## Mean nearest-neighbour distance of SiGeSn2 (Pmm2) as a function of biaxial strain in the (001) plane

Calculations with PBEsol in CP2K are used to find the biaxial strain in the (001) plane that gives SiGeSn2 (Pmm2) a mean nearest-neighbour distance of 2.5739 Å, with a tolerance of 0.0010 Å. Runs are available at -0.75, 0, +0.75 and +1.5 % and at no intermediate or further settings.

At 0 %, the first calculation gives 2.5818 Å. It is known that stretching a crystal usually moves its atoms apart. With the current value too high, this points to -0.75 % as the next setting. The run gave 2.5736 Å. The result is within the tolerance, which ends the search. In total, two runs were needed. Interpolated between the calculated points, the setting for exactly 2.5739 Å is about -0.723 %.